This memo records a search among 11 films that contain gallium for an electron affinity of 3.88 eV within 0.06 eV, calculating one candidate at a time with HSE06@PBE in GPAW. Structural relaxation was done separately, with PBEsol, prior to these calculations. Known band gaps of the candidates, from earlier calculations, are as follows.

| candidate | crystal structure | film | band gap (eV) |
|---|---|---|---|
| Al2Ga2SbP2Cl3(100) | – | 10 Å, Sb at the surface | 1.96 |
| Ga2In2Sb3As(11-20) | – | 9 Å, As at the surface | 1.50 |
| AlGa2P3(100) | Imm2 | 5.8 Å | 1.09 |
| AlGa2In3As3P3(010) | Cm | 18.3 Å | 1.42 |
| Al2GaN3(010) | Imm2 | 18.7 Å | 3.70 |
| Ga2InAsP2(010) | Imm2 | 18.0 Å | 1.20 |
| AlGa2As3(010) | Imm2 | 6.0 Å | 0.82 |
| Al2GaAs3(11-20) | P3m1 | 8.0 Å | 1.71 |
| Ga2InAs2P(100) | I-4m2 | 8.1 Å | 1.53 |
| AlGa4N5(100) | I-4 | 10.6 Å | 0.59 |
| AlGaInP3(010) | Cm | 7.9 Å | 2.08 |

Earlier results for films that contain gallium show that a larger band gap mostly goes with a smaller electron affinity. This guides the choice among films that contain gallium.

The first candidate is AlGa2P3(100), with an electron affinity of 4.88 eV. To bring the value down, a crystal with a larger band gap is taken: AlGaInP3(010), at 2.08 eV. Its result is 3.84 eV. This crystal meets the target of 3.88 eV within tolerance. The search ends after two runs.